Which of 11 crystals of space group I-42m has a band gap of 1.655 eV, within 0.090 eV? To find out, I calculated the band gap for one candidate at a time. I used BEEF-vdW in VASP 6.6.1.

Earlier calculations provide the volume per atom of all candidates. These values are listed below.

```
candidate   volume per atom (Å³)
MgCu2SiSe4                  23.1
In4CN2O                     16.8
AlGaIn2Te4                  32.8
AlGaIn2S4                   24.6
Al4CN2O                     11.1
MgAg2SiSe4                  26.5
HfSn3O8                     11.9
Hf3SnO8                     11.5
CdCu2SnTe4                  32.1
Mg2AlAgSe4                  26.5
Ga4CN2O                     12.3
```

We use a trend to guide the search. For crystals of space group I-42m, earlier results link a larger volume per atom to a smaller band gap in most cases.

1. The search begins with Ga4CN2O. Its band gap is 1.419 eV.
2. Since the value is too low, the search moves to a smaller volume per atom. The next candidate is Al4CN2O, with 11.1 Å³. It gives 2.184 eV.
3. The value lies above the target. A crystal with a larger volume per atom is therefore next. This is HfSn3O8, at 11.9 Å³. The result is 1.618 eV.

The result lies within the tolerance. This crystal is the answer, found after three runs.